Screening of crystals of space group Pmm2 for a target Fermi velocity

Among 8 crystals of space group Pmm2, a crystal with a Fermi velocity of 2.842 ×10⁵ m/s (tolerance 0.200 ×10⁵ m/s) was sought. Each candidate was calculated in turn with LDA in GPAW. The crystal structures had been relaxed with rev-vdW-DF2 beforehand. The table below gives the known mean atomic mass for every candidate.

```
candidate  mean atomic mass (u)
FeCuTeSe                  81.49
FeCoPBr                   56.41
SiSnPbC                   91.50
SnPbNF                    89.73
FeCoTeSe                  80.34
SiPbC2                    64.83
CdSnBiSb                 140.47
MnFeTeSe                  79.34
```

For crystals of space group Pmm2, earlier results indicated that the Fermi velocity was mostly higher where the mean atomic mass was higher. The search made use of this.

Run one was done for FeCoTeSe and gave 3.223 ×10⁵ m/s. To bring the value down, a lower mean atomic mass was needed. MnFeTeSe, at 79.34 u, was calculated and returned 2.969 ×10⁵ m/s. The requirement was met, and no further crystals were examined.